For Bi3SbTe5Se (Cm), the density depends on biaxial strain in the (100) plane. Which value gives 7.461 g/cm³, within 0.010 g/cm³? PBE+D3(BJ) calculations in VASP decide. We may pick from -1, 0, +1 and +2 %. No other setting can be run.

We start at 0 %. The result is 7.549 g/cm³. We know that stretching a crystal usually lowers its density. The current value is too high. This points to +2 % as the next setting. The result is 7.422 g/cm³.

A straight line through the last two runs reaches the target near +1.4 %. The closest available setting is +1 %. It gives 7.483 g/cm³. No setting meets the tolerance. The target of 7.461 g/cm³ lies between the results for +1 % and +2 %, which are neighbours. Neither is close enough. The closest is +1 %, with 7.483 g/cm³. A straight line between the two results reaches the target at about +1.4 %.